### Finding the biaxial strain in the (0001) plane that gives MgZnO2 (P3m1) a set in-plane stress

At which biaxial strain in the (0001) plane would the in-plane stress of MgZnO2 (P3m1) come to 2.582 GPa, within 0.300 GPa? We answered this with PBEsol runs in Quantum ESPRESSO. Runs were possible only at -1.5, -0.75, +0.75 and +1.5 %.

The first run, at -0.75 %, gave -1.491 GPa.

So far the value had been too low. As more stretching needs more tensile stress, the search continued at +1.5 %, where the result was 2.675 GPa.

This met the target of 2.582 GPa within the tolerance after two runs in total.